Exercise: which of 12 crystals with the rock-salt structure has a Fermi velocity of 4.15 ×10⁵ m/s, within 0.30 ×10⁵ m/s? The Fermi velocity is calculated with PBE in GPAW, one candidate at a time. Each candidate's mean nearest-neighbour distance is known from earlier calculations and is shown in the table.

```
candidate  mean nearest-neighbour distance (Å)
GaSb                                    2.8961
VO                                      2.0999
NiH                                     1.8612
MoC                                     2.1827
ScSe                                    2.7343
GaSe                                    2.7629
TiN                                     2.1257
NbP                                     2.5348
InSi                                    2.8117
CdAs                                    2.8249
LaO                                     2.5838
YSe                                     2.8817
```

To choose, we look at earlier results for crystals with the rock-salt structure. There, a higher Fermi velocity mostly goes with a larger mean nearest-neighbour distance. We start with LaO. The result is 6.82 ×10⁵ m/s. The result lies above the target. So we turn to MoC, which has a smaller mean nearest-neighbour distance of 2.1827 Å. Its value is 5.71 ×10⁵ m/s. The value exceeds the target. Next is NiH, with a smaller mean nearest-neighbour distance, namely 1.8612 Å. The calculation gives 4.07 ×10⁵ m/s. This matches the target of 4.15 ×10⁵ m/s, so this crystal is the answer.